## Identifying a crystal with a target maximum zone-centre phonon frequency without LO shift among crystals that contain zirconium

We sought, among 9 crystals that contain zirconium, a crystal with a maximum zone-centre phonon frequency without LO shift of 319.9 cm⁻¹ to within 4.0 cm⁻¹. Candidates were calculated one after another with rVV10 using the unnamed code. For each candidate, the bulk modulus is already available from earlier calculations and is given in the table below.

<table>
<tr><th>candidate</th><th>bulk modulus (GPa)</th></tr>
<tr><td>ZrPdS4 (P2/m)</td><td>40.10</td></tr>
<tr><td>ZrTe2 (CdI2 type)</td><td>30.24</td></tr>
<tr><td>ZrWTe2S2 (P-6m2)</td><td>43.11</td></tr>
<tr><td>Zr2Te3Se (P3m1)</td><td>33.42</td></tr>
<tr><td>Zr4Te7Se (P3m1)</td><td>33.11</td></tr>
<tr><td>ZrHf2Se4S2 (Cm)</td><td>36.31</td></tr>
<tr><td>ZrCu2Cl6 (R-3)</td><td>21.02</td></tr>
<tr><td>ZrTiSe2S2 (P3m1)</td><td>36.90</td></tr>
<tr><td>Zr3Te5Se (R3)</td><td>29.07</td></tr>
</table>

Earlier results establish a tendency within crystals that contain zirconium: those with a higher bulk modulus mostly have a higher maximum zone-centre phonon frequency without LO shift. The candidates were chosen with this in mind.

The first candidate, ZrWTe2S2, gives a maximum zone-centre phonon frequency without LO shift of 382.9 cm⁻¹. As the result exceeds the target, we turned to a crystal with a lower bulk modulus, namely ZrTiSe2S2 (36.90 GPa), which yields 320.9 cm⁻¹. The search concludes with ZrTiSe2S2, whose value of 320.9 cm⁻¹ meets the target after two runs.